At which strain along [1-100] under uniaxial stress does the mean nearest-neighbour distance of GeSb2Te4 (R-3m) reach 2.951 Å, within 0.001 Å? Calculations with LDA in CP2K answer this. Runs are available only at -2.25, -1.5, -0.75 and 0 %.

The first run, at 0 %, gives 2.976 Å. So far the value was too high. The next setting, -1.5 %, lies on the side indicated by the fact that stretching a crystal usually moves its atoms apart. Its result was 2.956 Å. The direction was correct, the step too short. A run at -2.25 % gives 2.949 Å. The target of 2.951 Å falls between the results of the neighbouring settings -2.25 % and -1.5 %. No setting lies between them, and neither result is within the tolerance. -2.25 % gives the closest value, 2.949 Å. Linear interpolation estimates the crossing at about -2.04 %.